Searching crystals that contain gallium for a given band gap

The goal is to find, among 10 crystals that contain gallium, a crystal whose band gap is 2.581 eV to within 0.060 eV. The band gap was computed with LDA in CP2K, candidate by candidate.

These are the mean nearest-neighbour distance values from earlier calculations, one per candidate:

| candidate | structure | mean nearest-neighbour distance (Å) |
|---|---|---|
| GaB3As4 | P-43m | 2.131 |
| AlGa | Cmcm | 2.663 |
| Al2GaAg3Se6 | C2 | 2.446 |
| Ga2InB3As6 | P3m1 | 2.260 |
| Ga4InN5 | Imm2 | 1.954 |
| Al2GaInP4 | I-42m | 2.366 |
| Ga2In3As5 | R3m | 2.507 |
| AlGa4InN6 | P3m1 | 1.937 |
| MgGa5 | P-6m2 | 2.770 |
| Al3Ga4N7 | R3m | 1.898 |

For crystals that contain gallium, earlier results suggest that those with a larger mean nearest-neighbour distance mostly have a smaller band gap. That helps narrow down which candidate to try. Starting with Al2GaInP4, the calculated band gap is 1.520 eV. That's too low, so next is a crystal with a smaller mean nearest-neighbour distance: Ga4InN5, at 1.954 Å. It gives 1.079 eV. Ga4InN5 went in the opposite direction to what the mean nearest-neighbour distance suggested, so the mean nearest-neighbour distance is only a rough guide. Since the result is below the target, I picked a crystal with a smaller mean nearest-neighbour distance, Al3Ga4N7 with 1.898 Å, and got 2.605 eV. This one meets the target of 2.581 eV, so the search ends here after three runs.